The question is which of 9 crystals that contain nickel reaches a mean nearest-neighbour distance of 2.6014 Å, within 0.0040 Å. We answer it by calculating one candidate after the other with EAM in LAMMPS 22 Jul 2025. Each candidate's mean atomic mass is already available. The table below collects these values.

| candidate | structure | mean atomic mass (u) |
|---|---|---|
| AlCoNi | half-Heusler | 48 |
| Co3Ni4Ag | P2/m | 65 |
| Fe2Ni4PdPt | Pm | 81 |
| CoNi2 | P-3m1 | 59 |
| CoNiPt2 | P2/m | 127 |
| Co3Ni2Ag | P-3m1 | 67 |
| AlNi2Ag | P3m1 | 63 |
| CoNi3 | Cmmm | 59 |
| TiAl9Ni2Pt3 | R3 | 66 |

To choose the next candidate, we use a trend seen in earlier results for crystals that contain nickel: where the mean atomic mass is higher, the mean nearest-neighbour distance is mostly larger as well. First we calculate CoNi2 and find 2.4921 Å. We fall short of the target, so the next candidate is Fe2Ni4PdPt, with a higher mean atomic mass of 81 u. Its result is 2.5080 Å. Too low, then, and so the next candidate should have a higher mean atomic mass. We take CoNiPt2 (127 u) and find 2.6033 Å. This is the crystal we were looking for, and the search ends here after three runs.